Searching crystals of space group Pmm2 for a target maximum zone-centre phonon frequency without LO shift

Which of 11 crystals of space group Pmm2 has a maximum zone-centre phonon frequency without LO shift of 458.53 cm⁻¹, to within 20.00 cm⁻¹? Calculations with PET-MAD-S 1.6 in UPET, one candidate at a time, answer this. Earlier calculations give the following bulk moduli for the candidates.

```
candidate   bulk modulus (GPa)
HfNb2WN4                   258
GaIn3Sb3As                  47
ZrHf2TiN4                  220
Si5Ge2C5                   165
Ta3Nb3Al2                  149
Al2Ga4AsP5                  76
CuAg5Sn2                    83
Ca2Li2AsP                   47
HfTi2TaN4                  238
MgPbTeSe                    33
HfNb3N4                    234
```

The choice is guided by earlier results for crystals of space group Pmm2, in which candidates with a higher bulk modulus mostly have a higher maximum zone-centre phonon frequency without LO shift.

The first candidate is HfNb3N4, and its maximum zone-centre phonon frequency without LO shift comes out as 679.01 cm⁻¹.

Since the value is too high, a crystal with a lower bulk modulus comes next. That is Si5Ge2C5, at 165 GPa, and it yields 879.41 cm⁻¹.

With Si5Ge2C5, the result moves further from the target rather than closer, so the bulk modulus alone cannot guide the search. We keep going. Since the value is too high, a crystal with a lower bulk modulus comes next. That is MgPbTeSe, at 33 GPa, and it yields 262.21 cm⁻¹.

From a straight line through the last two results, the bulk modulus we want is about 75 GPa. The nearest remaining candidate is Al2Ga4AsP5 (76 GPa), giving 460.42 cm⁻¹.

The result meets the target of 458.53 cm⁻¹, so this is the crystal we wanted.